**Choice of biaxial strain in the (001) plane for a target strain normal to the plane in Sr3Zr3In2N2 (P-4m2)**

The question is which biaxial strain in the (001) plane gives Sr3Zr3In2N2 (P-4m2) a strain normal to the plane of 1.8 %, allowing a deviation of 0.2 %. I answer it with UPET, at the PET-OMat-S level. The available settings are limited to -2.4, -1.2, +1.2 and +2.4 %. No other settings can be run.

The run at +1.2 % comes first and gives -0.7 %. So far the result is too low. It is known that a crystal that is stretched in a plane usually gets thinner across it. This points me to -1.2 %, and that run gives 0.8 %. A straight line through the last two runs reaches the target at about -2.8 %. The nearest setting available is -2.4 %, which gives 1.8 %. The result falls inside the tolerance, and I stop the search at this point.